TiO2 (P4_2/mnm): biaxial strain in the (100) plane needed for a given density

Looking for the biaxial strain in the (100) plane that gives TiO2 (P4_2/mnm) a density of 4.10 g/cm³ (within 0.01 g/cm³). Using PBE in the unnamed code. Settings are limited to -3, -1.5, 0, +1.5 and +3 %. Other values cannot be run.

Initial setting 0 %. Got 4.15 g/cm³. Value too high at this point. Stretching a crystal usually lowers its density, so we try +3 % next. The run gives 4.05 g/cm³. By a straight line through the last two points, the target lies at about +1.5 %. The run at +1.5 %, the closest setting available, gives 4.10 g/cm³. Close enough to 4.10 g/cm³. Search done after three runs.